Wanted is the strain along [010] under uniaxial stress at which the volume per atom of MgSn5O6 (Cm) comes to 19.942 Å³, give or take 0.020 Å³. The answer comes from calculations with CHGNet 0.3.0 in the chgnet package. Results can be obtained at 0, +0.8, +1.6 and +2.4 % only.

The search starts at 0 %. The result is 19.780 Å³.

So far the value is too low. It is known that stretching a crystal usually gives it more volume. This points to +1.6 % as the next setting. The result is 20.027 Å³.

A linear estimate from the last two runs puts the target at about +1.05 %. The closest setting on offer is +0.8 %. It gives 19.934 Å³.

This is within the tolerance. The search ends.

All runs are listed below in the order they were made.

| strain (%) | volume per atom (Å³) |
|---|---|
| 0 | 19.780 |
| 1.6 | 20.027 |
| 0.8 | 19.934 |